We search 12 crystals that contain zinc for one with a bulk modulus of 109.05 GPa, within 4.00 GPa, computing candidates one by one with SevenNet-0 in SevenNet 0.13.0. From earlier calculations, the formation energy of every candidate is already known:

| candidate | formation energy (eV/atom) |
|---|---|
| Mg3ZnCdO5 (P2/m) | −2.07 |
| Zn5HgSe2S4 (P3m1) | −0.65 |
| Zn5Cd3Se3S5 (Cm) | −0.70 |
| Mg3ZnO4 (P2/m) | −2.39 |
| Mg3Zn3Cd2O8 (Cm) | −1.78 |
| Zn4HgS5 (R3m) | −0.65 |
| ZnCd3Te3Se (R3m) | −0.52 |
| MgZnAl4O8 (F-43m) | −2.84 |
| CaZn2O3 (I4/mmm) | −1.84 |
| Zn2CuO3 (P3m1) | −1.11 |
| ZnCd2O3 (P-6m2) | −1.08 |
| ZnGeAs2 (P-4m2) | −0.17 |

Earlier results for crystals that contain zinc show that those with a higher formation energy mostly have a lower bulk modulus. This guides the choice of candidates.

We start with Mg3ZnO4, which gives 147.69 GPa.

Too high. Moving to a higher formation energy, we try Mg3Zn3Cd2O8 (−1.78 eV/atom) and get 110.99 GPa.

Here the search ends, since this is the crystal that was looked for.